One of 8 crystals of space group P4_2 is wanted whose formation energy is 0.46 eV/atom within 0.03 eV/atom. The formation energy comes from PBE runs in VASP 6.6.1, one crystal per run. Table: volume per atom of each candidate, from earlier calculations.

| candidate | volume per atom (Å³) |
|---|---|
| TbMn2Ir2B4 | 11.7 |
| LaMn2Os2B4 | 12.1 |
| Ni2NCl | 14.5 |
| Pd2IN | 21.9 |
| Pd2NCl | 19.8 |
| Cu2NCl | 16.9 |
| Pt2NCl | 21.0 |
| Pd2BrN | 20.7 |

Earlier results for crystals of space group P4_2 show that those with a larger volume per atom mostly have a higher formation energy. This guides the choice of candidates.

We start with Cu2NCl and obtain 0.36 eV/atom. Below the target. Next is Pd2NCl, whose volume per atom is larger at 19.8 Å³, with a result of 0.33 eV/atom. The result for Pd2NCl moved away from the target, against the rule of thumb, so the volume per atom is not all that matters. Since that is too low, Pt2NCl, with a larger volume per atom of 21.0 Å³, is next. Result: 0.38 eV/atom. Too low, so next comes a crystal with a larger volume per atom: Pd2IN, at 21.9 Å³. It gives 0.44 eV/atom. It meets the target 0.46 eV/atom, and the search ends with this crystal.